## Finding a given mean nearest-neighbour distance among crystals of three elements

To find which of 12 crystals of three elements comes within 0.030 Å of a mean nearest-neighbour distance of 1.947 Å, I ran MACE-MPA-0 in MACE for one candidate at a time. For every candidate, the mean atomic mass is known in advance:

```
candidate  structure  mean atomic mass (u)
TaNbAl6       P4/mmm                  54.5
V2AlO4        spinel                  27.6
Co3Ni4Cu3       P4mm                  60.2
Mn4CdO8         C2/m                  35.4
ZnSnSb2          R3m                 106.9
Fe2NiB3         Cmcm                  33.8
MnWAs         P4/nmm                 104.6
ZnAg2O2       P2_1/c                  62.6
WMo3N2          Imm2                  83.3
TaVC           P-3m1                  81.3
W2SiGe          Pmm2                 117.1
InAg2Sb         Pmma                 113.1
```

For crystals of three elements, earlier results show a larger mean nearest-neighbour distance mostly in those with a higher mean atomic mass. The search follows this. For ZnAg2O2, the first candidate, the result is 2.072 Å. The value is too high, so a lower mean atomic mass is needed. TaNbAl6, at 54.5 u, gives 2.673 Å. Contrary to expectation from mean atomic mass, the result for TaNbAl6 lies further from the target. The search continues with another candidate. Since the value is too high, the next choice is V2AlO4, whose mean atomic mass is lower at 27.6 u. The result is 1.897 Å. The last two results give a linear estimate of about 29.3 u for the mean atomic mass. Among the remaining candidates, Fe2NiB3 is nearest at 33.8 u. It gives 1.953 Å. That meets the target of 1.947 Å, and the search stops after four runs.